The question is which of 12 crystals that contain iron has a product of resistivity and mean free path of 6.70 ×10⁻¹⁶ Ω m², within 0.20 ×10⁻¹⁶ Ω m². Candidates were calculated one after another with PBEsol using VASP 6.6.1.

Earlier calculations have provided the volume per atom for each candidate. These values are given below.

```
candidate     structure  volume per atom (Å³)
Fe3Ru              Imm2                10.794
HfVFe2          Heusler                13.112
FePd             P4/mmm                13.055
FeAg3        Cu3Au type                15.729
FeNi2Au            R-3m                12.595
FeRu               C2/m                11.680
FeCoNi             P3m1                10.635
FeNi               Pmmn                10.793
MnFe2Co            Immm                10.837
Fe2P       antifluorite                11.416
TiFeSb     half-Heusler                16.871
FeCo3              Pmmm                10.577
```

Earlier results for crystals that contain iron show that those with a larger volume per atom mostly have a larger product of resistivity and mean free path. This relation was used to guide the choice of candidates. The first candidate is FeAg3, whose product of resistivity and mean free path was calculated as 8.56 ×10⁻¹⁶ Ω m². The target having been exceeded, HfVFe2 was chosen for its smaller volume per atom of 13.112 Å³. Its calculation gave 8.93 ×10⁻¹⁶ Ω m². For HfVFe2, the value departed from the target, showing that the volume per atom is not all that matters. The search went on. As the value exceeded the target, MnFe2Co, whose volume per atom is smaller at 10.837 Å³, was calculated next and gave 7.36 ×10⁻¹⁶ Ω m². As the value exceeded the target, FeCoNi, whose volume per atom is smaller at 10.635 Å³, was calculated next and gave 6.57 ×10⁻¹⁶ Ω m². The search was accordingly concluded, this crystal being the one that was looked for.